Here the task is to find the biaxial strain in the (0001) plane that brings the in-plane stress of CuPt (R-3m) to -2.0 GPa, with a tolerance of 0.4 GPa. The runs are done with r2SCAN in VASP. I can only run the calculation at -1, -0.5, +0.5 and +1 %, so I will restrict the search to these settings.

At -1 % I obtain -4.3 GPa.

Since the value is too low and more stretching needs more tensile stress, I shift to +0.5 %. The result there is 1.8 GPa.

A straight line through the last two runs reaches the target at about -0.43 %. The nearest setting available is -0.5 %, which gives -2.0 GPa.

The result lies within the tolerance of the target, so I am done after three runs.

The table below lists all the runs I have just described, in the order in which I made them.

| strain (%) | in-plane stress (GPa) |
|---|---|
| -1 | -4.3 |
| 0.5 | 1.8 |
| -0.5 | -2.0 |